We now ask at which pressure the volume per atom of ZnCu (CsCl type) reaches 11.836 Å³, to within 0.040 Å³, and we answer this with calculations using PET-OMAD-S in UPET 0.3.1. We should keep in mind that runs are possible only at 0, 2.5, 5, 7.5 and 10 GPa.

The first run, at 7.5 GPa, gives 11.669 Å³.

So far the result is too low. Physics tells us that pressure lowers the volume per atom, and following that hint we move to 5 GPa, where the value comes out at 11.860 Å³.

This meets the target of 11.836 Å³ within the tolerance, which brings the search to an end.

Between the runs, interpolation puts the point of exactly 11.836 Å³ near 5.31 GPa.